Sought among 9 crystals of three elements: a minimum direct gap of 0.869 eV, within 0.070 eV. Candidates are calculated one at a time with optB88-vdW in VASP. Below are the formation energies of all candidates, as calculated earlier.

```
candidate,structure,formation energy (eV/atom)
SiPbC2,P-4m2,0.7160
Al2TeSe,R3m,-0.6042
GaAlN2,R-3m,-0.7984
Ru4Si3Ge,R3,-0.4137
MgSb2O6,C2/m,-1.8120
AlSiTe,R-3m,-0.2999
CaTiO3,R3c,-3.5035
TiPtSi,half-Heusler,-0.9206
ScGaN2,R-3m,-1.1381
```

For crystals of three elements, earlier results link a higher formation energy mostly to a smaller minimum direct gap. The choice of candidates follows this.

For TiPtSi, the first candidate, minimum direct gap is 1.692 eV. The result is too high, which points to a higher formation energy. The next candidate is therefore AlSiTe, with a formation energy of -0.2999 eV/atom, and it gives 1.142 eV. The value is above the target, so the next candidate has a higher formation energy. This is SiPbC2 (0.7160 eV/atom), which gives 0.896 eV. Match found after three runs: this crystal meets 0.869 eV within tolerance.